The in-plane stress of CoRh (WC type) is calculated at several values of biaxial strain in the (0001) plane with PBE in Quantum ESPRESSO 7.5, until it reaches -5.0 GPa to within 0.9 GPa. Results can only be obtained for -2, -1, +1 and +2 %.

A first run at +2 % yields 7.9 GPa. At this stage the result is too high. It is known that more stretching needs more tensile stress, so the search moved to +1 %, which gave 4.1 GPa. The last two runs, joined by a straight line, reach the target at approximately -1.4 %. The next run is therefore at -1 %, which gives -4.9 GPa. This lies within the tolerance, so the search ends here.